Among 13 crystals that contain nitrogen, a crystal with an estimated Vickers hardness of 4.80 GPa, within 0.60 GPa, is sought. Each candidate is calculated in turn with PBE using VASP. Values of formation energy for all candidates are available from previous calculations:

```
candidate         formation energy (eV/atom)
Al2GaB2N5 (R3m)                       −0.791
Al6As3PN2 (P31m)                      −0.545
Sn3N4 (P6_3/m)                         0.322
AlGaB2N4 (P3m1)                       −0.671
Al3GaP2N2 (Pm)                        −0.688
In4P3N (P-43m)                        −0.057
B4P3N (P-43m)                         −0.279
InN (wurtzite)                         0.091
Al5GaN6 (R3)                          −1.252
AlIn2N3 (I-4m2)                       −0.336
InB3N4 (P-43m)                        −0.158
Sn3N4 (I-43d)                          0.345
Ga3AlN4 (P3m1)                        −0.697
```

In earlier results for crystals that contain nitrogen, the estimated Vickers hardness is mostly lower when the formation energy is higher. This relation is used to select the next candidate.

1. The search starts with Al6As3PN2, which gives 7.38 GPa.
2. The result is too high. The next candidate, AlIn2N3, has a higher formation energy (−0.336 eV/atom) and gives 10.24 GPa.
3. For AlIn2N3, the result departed from the target, in contrast to the expected trend. This shows that the formation energy alone does not decide the result. The search continues. Since the value exceeds the target, a crystal with a higher formation energy is chosen next. This is InN, at 0.091 eV/atom, which gives 8.00 GPa.
4. Too high. Moving to a higher formation energy, the next candidate is Sn3N4 (P6_3/m) (0.322 eV/atom), with a result of 5.22 GPa.

This crystal therefore meets the criterion, and the search stops after four runs.